**Selection of a crystal by electron affinity from films that contain aluminium**

Among 10 films that contain aluminium, a crystal with an electron affinity of 4.34 eV, within 0.04 eV, was sought by calculating the electron affinity of one candidate after another with SCAN in GPAW. Before the calculations, the structures were relaxed with r2SCAN.

The candidates and their band gap, as known from earlier calculations, are set out below.

```
candidate,crystal structure,film,band gap (eV)
AlGaInAs3(010),Imm2,10.3 Å,1.00
Al3AsPN(11-20),P3m1,7.3 Å,1.69
AlAs(110),zinc blende,6.0 Å,0.57
AlGeP(11-20),P3m1,9.8 Å,0.55
AlSb(110),–,"9 Å, Sb at the surface",0.98
Al2SbP(110),–,"9 Å, P at the surface",1.03
AlGaBAs3(11-20),P3m1,9.6 Å,0.85
Al2GaAsP2(11-20),P3m1,5.9 Å,0.66
Al2SbAs(110),–,"9 Å, As at the surface",1.12
Al2GaAs3(010),Imm2,18.3 Å,1.24
```

The choice was guided by earlier results for films that contain aluminium, in which a larger band gap usually accompanied a smaller electron affinity.

The first candidate is Al2GaAsP2(11-20), whose electron affinity comes out as 5.05 eV. The value being too high, the search turns to Al2GaAs3(010), which has a larger band gap (1.24 eV). Its calculated value is 4.14 eV. A linear estimate from the two latest results places the target near a band gap of 1.11 eV. The nearest remaining crystal is Al2SbAs(110) (1.12 eV), which yields 4.09 eV. The value for Al2SbAs(110) departs from the expected trend, and the band gap is therefore not all that counts. As the value is below the target, AlGaBAs3(11-20) is chosen next for its smaller band gap of 0.85 eV, and it gives 4.36 eV. Its result meets the target of 4.34 eV within the tolerance, which identifies it as the crystal sought.